## The distance to the site's neighbours of Ti2CN (P-3m1) as a function of share of Ti replaced by Hf

For Ti2CN (P-3m1), the distance to the site's neighbours depends on the share of Ti replaced by Hf. We look for the setting that gives 2.255 Å, within 0.005 Å, using PBE in Quantum ESPRESSO. The choice is restricted. Runs are possible at 0, 5.56, 12.5 and 25 %, and not at values in between.

The search begins at 12.5 %, and this run gives 2.220 Å. The result is too low, but one point alone does not show the direction. A second run at 25 % gives 2.253 Å. That value is near enough to the target, so we stop after two runs.